At which share of Cd replaced by Hg does the lattice parameter a of ZnCd3S4 (Amm2) reach 4.1155 Å, within 0.0020 Å? Calculations with SevenNet-l3i5 in SevenNet 0.13.0 answer this. Only the values 0, 33.3, 66.7 and 100 % can be sampled in the calculations.

We start at 0 %. The result is 4.0983 Å. Run one used the outermost setting, and the value came out too low. The remaining settings are all on one side. The search moved to 66.7 %. This run gave 4.1311 Å. From a straight line through the last two points, the target lies at about 35 %. The run at 33.3 % gives 4.1150 Å. This meets the target of 4.1155 Å within the tolerance. The search ends.